Out of 14 crystals that contain lanthanum, one is sought whose mean nearest-neighbour distance equals 2.0019 Å within 0.0300 Å. The mean nearest-neighbour distance is computed candidate by candidate with SevenNet-0+D3(BJ) in SevenNet. For each candidate the mean atomic mass is known in advance, as listed below.

| candidate | mean atomic mass (u) |
|---|---|
| Li6LaYSb4 (P2/m) | 63.0 |
| La2YNbO7 (Ama2) | 52.0 |
| LaYAl2O6 (I-42m) | 37.8 |
| LaYAl2O6 (P-3m1) | 37.8 |
| La4S5O (Cm) | 73.2 |
| CaLa2ZrO6 (P2_1/c) | 50.5 |
| La2ScAlO6 (C2/m) | 44.6 |
| La2SeO2 (P-3m1) | 77.8 |
| LaLuAl2O6 (Pm) | 46.4 |
| KLaTi2O6 (Amm2) | 37.0 |
| Li6LaYP4 (P2/m) | 32.8 |
| La2ZrPbO6 (P2_1/c) | 67.2 |
| La2LuTaO7 (Cmmm) | 67.8 |
| LaOF (half-Heusler) | 58.0 |

The choice among candidates rests on a trend seen earlier for crystals that contain lanthanum. There, a larger mean nearest-neighbour distance mostly accompanies a higher mean atomic mass.

La2YNbO7 is calculated first. The result is 2.1335 Å. The result is above the target. Moving to a lower mean atomic mass leads to La2ScAlO6, whose mean atomic mass is 44.6 u. The calculation gives 2.0259 Å. With this result the sought crystal is found. The search is complete.